The question here is simple: which strain along [111] under uniaxial stress gives InSb (zinc blende) a volume per atom of 35.43 Å³, to within 0.03 Å³? We answer it step by step with PET-MAD-S 1.6 calculations in UPET. Runs are possible at -1.2, 0, +1.2 and +2.4 %, and at no other settings in between or beyond these.

A first run at 0 % returns 34.98 Å³. With the value currently too low, we can use the fact that stretching a crystal usually gives it more volume. This points us to +1.2 %, which gives 35.21 Å³. Fitting a straight line to the last two runs puts the target at about +2.3 %. Running at the nearest available setting, +2.4 %, we obtain 35.44 Å³. This is within the tolerance, so the search ends here.